Task: among 9 crystals of space group R3m, find one whose mean nearest-neighbour distance is 1.924 Å, within 0.030 Å. The mean nearest-neighbour distance comes from SevenNet-0 calculations in SevenNet 0.13.0, done one at a time. The candidates and their known mean atomic masses are as follows.

```
candidate  mean atomic mass (u)
CdHgTeSe                  129.9
Al2SbAs                    62.7
Si5Ge4C                    44.3
MgZn3S4                    43.6
Ge2SiN4                    32.8
ScZnInO4                   41.3
In5As2P3                   81.7
Al2GaInN4                  36.8
In7As6P                    91.7
```

Previous results for crystals of space group R3m suggest a link: a higher mean atomic mass mostly comes with a larger mean nearest-neighbour distance. The choice of candidates follows this.

The search starts with Al2SbAs, which gives 2.521 Å.

Since the value is too high, Ge2SiN4 is chosen next for its lower mean atomic mass, 32.8 u. It gives 1.886 Å.

By a linear estimate from the last two results, the target lies near a mean atomic mass of 34.6 u. The closest candidate left is Al2GaInN4 (36.8 u). It gives 1.941 Å.

This is the crystal the search was aiming for.